Target: a mean nearest-neighbour distance of 2.80 Å for InSb (zinc blende), within 0.01 Å. Calculations with LDA in CP2K 2026.2 search over share of In replaced by Ga. Runs can be made at 0, 25, 50, 75 and 100 % and at no other settings.

A first calculation at 75 % yields 2.66 Å. The value falls short of the target, and the right direction is not yet clear. At 50 %, the result is 2.68 Å. The step helped but fell short. A run further on, at 25 %, yields 2.71 Å. The last step went the right way but not far enough. At 0 %, further on, the result is 2.80 Å. That is close enough to 2.80 Å, within tolerance, so no further run is made.